At what biaxial strain in the (010) plane does Fe2NiPt (Pmm2) reach a volume per atom of 11.649 Å³, within 0.010 Å³? To find out, I run calculations with LDA in SIESTA. Runs are possible only at the following settings: -1.5, -1, -0.5 and 0 %.

I start at 0 %, which gives 11.807 Å³. The value so far is too high. Since stretching a crystal usually gives it more volume, the next run moves to −0.5 %, which gives 11.730 Å³. A linear estimate from the last two points puts the target near −1.03 %. I run at −1 %, the closest setting, and get 11.653 Å³. That is close enough to the target of 11.649 Å³, and the search stops after three runs.